At which pressure does the minimum direct gap of MgO (P6_3/mmc) come to 3.616 eV, within 0.020 eV? We answer this with LDA runs in VASP. The only settings we can calculate are 0, 4, 8, 12 and 16 GPa.

At 0 GPa the calculation returns 3.482 eV. The first run sits at an end of the available settings and comes out too low. That leaves settings on one side only. Next is 8 GPa, which gives 3.739 eV. The linear estimate from the last two runs points to 4.2 GPa. We run at 4 GPa, the closest setting we have, and get 3.615 eV. The value is close enough to 3.616 eV, so the search closes after three runs.